For Cu2NF (P-4m2), we search for the pressure that gives a density of 6.06 g/cm³ within 0.04 g/cm³, using r2SCAN in GPAW. A run is possible at 0, 5, 10 and 15 GPa, and at no setting in between or beyond.

We start at 0 GPa and obtain 5.74 g/cm³. Because the value is too low and pressure raises the density, the search chooses 10 GPa next. That run returns 6.19 g/cm³. The last two runs, joined by a straight line, point to about 7.1 GPa. The closest available setting, 5 GPa, gives 5.98 g/cm³. Between 5 GPa and 10 GPa the result passes the target of 6.06 g/cm³, but both values stay outside the tolerance and no further setting is available. The best result is 5.98 g/cm³, at 5 GPa. A straight line through the two results reaches the target at about 6.9 GPa.